We want to find, among 14 crystals of space group Cm, one with a band gap of 2.458 eV, give or take 0.100 eV. Candidates are calculated one after another with PBE+D4 in CP2K 2026.2. For the structures, we used geometries relaxed with PBE. We already have the mean atomic mass for all the candidates. It is given in the table below.

```
candidate,mean atomic mass (u)
Ga4In4As3P5,70
Al2Ga5InN8,39
Al4SbAsP2,46
Al4Ga4As3P5,48
Al2Ga5InP8,48
AlGa3AsP3,50
Ga4Sb4As3P5,72
AlGa2InO6,38
AlGa4Sb3AsP,78
Al2Ga5InAs8,70
Al2GaN3,28
MgZn2CdO4,41
In6SbAsP4,84
Al2GaInO6,33
```

In earlier work on crystals of space group Cm, the band gap has generally been smaller where the mean atomic mass is higher, so we pick candidates with that in mind. Starting with Al2Ga5InAs8, the result is 0.157 eV. The value falls short of the target, which points to a lower mean atomic mass. The next candidate is Al2GaN3, with 28 u, giving 3.233 eV. The linear estimate from the last two results is a mean atomic mass of about 39 u. The closest remaining candidate is Al2Ga5InN8, at 39 u, which gives 1.623 eV. The last two results, taken on a straight line, reach the target at a mean atomic mass of approximately 33 u. The candidate closest to this value is Al2GaInO6 (33 u), for which the result is 2.489 eV. This is the crystal we were looking for, so the search ends here.